Searching crystals of two elements for a wanted band gap

Among 13 crystals of two elements, the one with a band gap of 5.17 eV is to be found, to within 0.20 eV. The candidates are calculated one at a time in the unnamed code with r2SCANh. The table below gives the volume per atom for each candidate, as obtained in earlier calculations.

```
candidate     structure  volume per atom (Å³)
WSe2           P6_3/mmc                    21
NaI           rock salt                    34
KBr           CsCl type                    31
KBr         zinc blende                    50
BaS           CsCl type                    28
RbBr        zinc blende                    58
CsCl          CsCl type                    35
AgBr          rock salt                    24
Na2S       antifluorite                    23
SrCl2          fluorite                    29
RbBr          rock salt                    41
KBr           rock salt                    36
PtS2          CdI2 type                    19
```

For crystals of two elements, the volume per atom and the band gap have mostly risen together in earlier results: a larger volume per atom went with a larger band gap. The next candidate is chosen on this basis.

First, KBr (zinc blende) is calculated, and a value of 5.46 eV is found. A smaller volume per atom should bring the value down, so RbBr (rock salt) is chosen, with 41 Å³. Its result is 5.52 eV. With RbBr (rock salt), the search has moved away from the target, contrary to the rule of thumb. Volume per atom is thus only a rough guide, and further candidates are tried. A smaller volume per atom should bring the value down, so KBr (rock salt) is chosen, with 36 Å³. Its result is 5.70 eV. The rule of thumb does not hold for KBr (rock salt): its result has moved away from the target. Other factors besides volume per atom must play a part, and the search is continued. A smaller volume per atom should bring the value down, so NaI is chosen, with 34 Å³. Its result is 4.99 eV. With this crystal the target is reached, so no further candidates need to be calculated.